Can one of 9 crystals of space group R3m that contain nitrogen reach a Drude plasma energy of 5.16 eV? A match within 0.10 eV counts. We test candidates one after another with PBE, run in VASP.

Past calculations have worked out the volume per atom for each of these crystals. The table below collects them.

```
candidate  volume per atom (Å³)
AlInSbN                    22.3
WMoN                       12.2
TiNbCN                     10.5
In2AsN                     22.2
TiMoN                      12.3
HfNbCN                     11.6
ZrNbCN                     11.8
VWCN                        9.9
NbCrCN                     10.1
```

Earlier results give a useful hint, at least for crystals of space group R3m that contain nitrogen. The volumes per atom and Drude plasma energies mostly move in opposite directions. So a candidate with a larger volume per atom likely has a lower Drude plasma energy.

WMoN comes first. It gives 4.51 eV. That is too low. So the next crystal should have a smaller volume per atom. We pick NbCrCN, with 10.1 Å³. It gives 4.23 eV. The rule of thumb fails for NbCrCN. Its result lies further off. Clearly the volume per atom is not the only factor, so the search goes on. To bring the value up, we need a smaller volume per atom. VWCN has 9.9 Å³ and gives 5.10 eV. That is close enough to 5.16 eV. The search among the crystals ends here.